**Search for the biaxial strain in the (001) plane that gives ZrHfO4 (Pmmn) the wanted band gap**

Using VASP 6.6.1 with PBEsol, a series of runs for ZrHfO4 (Pmmn) was made to locate the biaxial strain in the (001) plane that gives a band gap of 4.273 eV to within 0.007 eV. Only the settings -3, -2, -1 and 0 % were accessible in the calculations.

Starting at 0 %, the calculation yields 4.173 eV.

The first run was made at one end of the available range, and its result was too low. Only settings on one side of it therefore remain, and the next run uses −2 %, which gives 4.270 eV.

That is close enough to 4.273 eV, and the search concludes after two runs.